**The minimum direct gap of HfSn3SeS7 (P3m1) as a function of the pressure**

Using GPAW with LDA, we search for the pressure at which the minimum direct gap of HfSn3SeS7 (P3m1) equals 0.94 eV to within 0.01 eV. Before these calculations, the structures were relaxed with a different method, PBE+D3(BJ). Calculations can be run only at the settings 0, 1.5, 3, 4.5 and 6 GPa.

We start with 0 GPa and obtain 1.07 eV.

Too high at the first, end-of-range setting. That leaves settings on one side only. The next, 3 GPa, gives 0.94 eV. The result is within the tolerance of the target value, so no further runs are needed. In total the search took two runs.